### Finding the biaxial strain in the (100) plane that gives CsRbCl8 (Pc) a target strain normal to the plane

We want to find the biaxial strain in the (100) plane that brings the strain normal to the plane of CsRbCl8 (Pc) to -2.876 %, give or take 0.200 %, using MACE-MPA-0 in MACE. Runs can be done at -1.5, -0.75, +0.75 and +1.5 %, but not at any setting in between or beyond.

The first run, at +0.75 %, gives -1.375 %.

So far the value is too high. Since a crystal that is stretched in a plane usually gets thinner across it, the next setting to try is +1.5 %, which gives -2.822 %. That falls close enough to -2.876 %, and the search is done.